Which of 12 crystals that contain lithium has a formation energy of -2.259 eV/atom, within 0.090 eV/atom? To answer this, the formation energy is calculated with r2SCAN in the unnamed plane-wave code for one candidate after another. Earlier calculations give the volume per atom of each candidate, as listed below.

| candidate | structure | volume per atom (Å³) |
|---|---|---|
| LiGaSnS4 | I-4 | 23.451 |
| Na3LiCu4O4 | Imm2 | 14.139 |
| LiInO | P4/mmm | 13.281 |
| LiAuRe2O8 | I-4 | 13.425 |
| Li2PdH2 | I4/mmm | 9.796 |
| LiNb2HO6 | R3 | 9.702 |
| LiPt7 | Fm-3m | 14.812 |
| Li2LuInO4 | I-4m2 | 11.311 |
| LiZr2BiO6 | P4/mmm | 13.812 |
| LiReO4 | Fd-3m | 13.594 |
| LiWO3 | R-3c | 10.401 |
| Li5Cd2 | R-3m | 18.305 |

Since earlier results for crystals that contain lithium mostly pair a larger volume per atom with a higher formation energy, the volume per atom of each candidate serves as a guide to its formation energy.

Starting with LiNb2HO6, the calculated formation energy is -2.365 eV/atom. The result is below the target. We therefore move to a crystal with a larger volume per atom, namely LiWO3 (10.401 Å³), which gives -2.275 eV/atom. The result lies within the tolerance, which makes this the crystal the search set out to find.